**Tuning the maximum zone-centre phonon frequency without LO shift of Si2Ge (P-3m1) by biaxial strain in the (0001) plane**

For Si2Ge (P-3m1), the biaxial strain in the (0001) plane is varied until the maximum zone-centre phonon frequency without LO shift comes to 489 cm⁻¹ within 1 cm⁻¹. Method: PBEsol, program: GPAW. Runs are possible only at the following settings: -2, -1, 0, +1 and +2 %.

At +1 %, 485 cm⁻¹ is obtained.
This is too low. The direction is not known from one run, so a second run is made at -1 %. It gives 493 cm⁻¹.
A straight line through the last two runs reaches the target at about 0.0 %. The nearest available setting, 0 %, gives 489 cm⁻¹.
The result lies within the tolerance of the target, so the search was ended after three runs.